## Screening crystals that contain gallium by band gap

The search asks which of 15 crystals that contain gallium has a band gap of 1.35 eV, within 0.10 eV. The band gap is calculated with mBJ in VASP 6.6.1, one candidate at a time. Structural relaxation was done in a separate, earlier step with PBEsol, and the values here were computed on the resulting structures.

The known mean atomic masses of the candidates are given in the table that follows.

```
candidate           mean atomic mass (u)
ScGa2InO6 (P3m1)                   39.52
AlGaIn3Sb5 (Cm)                   105.00
Ga2BP3 (I-4m2)                     40.53
AlGaIn2N4 (R3m)                    47.80
Sc2GaB3N6 (Cm)                     23.01
Sc5GaInN7 (Cm)                     36.24
Al3GaO6 (Pm)                       24.67
GaAl3As4 (Pm)                      56.29
AlGaSbAs (Pmm2)                    73.35
Al3GaAs3P (Pm)                     50.80
GaAl3N4 (Pm-3m)                    25.84
AlGaIn2P4 (Cm)                     56.28
AlGa2N3 (P6_3mc)                   34.74
AlGa2InSb2As2 (Pm)                 84.33
Ga3In3Sb3As2P (Pm)                 91.64
```

Earlier results for crystals that contain gallium show that those with a higher mean atomic mass mostly have a smaller band gap, and this guided the choice of candidates. For Sc5GaInN7, the first crystal tried, the result is 1.71 eV. Since the value lies above the target, the search moves to a higher mean atomic mass and takes Ga2BP3 (40.53 u), which yields 1.42 eV. This crystal is the one that was looked for, and the search stopped here.